**Adjusting the strain along [001] under uniaxial stress to set the transverse strain of AlAgSe2 (I-42d)**

For AlAgSe2 (I-42d), we searched for the strain along [001] under uniaxial stress yielding a transverse strain of 0.421 % within 0.040 %, with each run calculated at the PBEsol level in VASP 6.6.1. Runs can be carried out only at -1, -0.5, +0.5 and +1 %, with no intermediate settings.

Starting at -0.5 %, we obtain 0.200 %.

It is known that a crystal that is stretched in one direction usually shrinks across it. As the value reached so far is too low, the search moves to the side this points to, where -1 % gives 0.401 %.

This value is within the tolerance, so the search ends after two runs.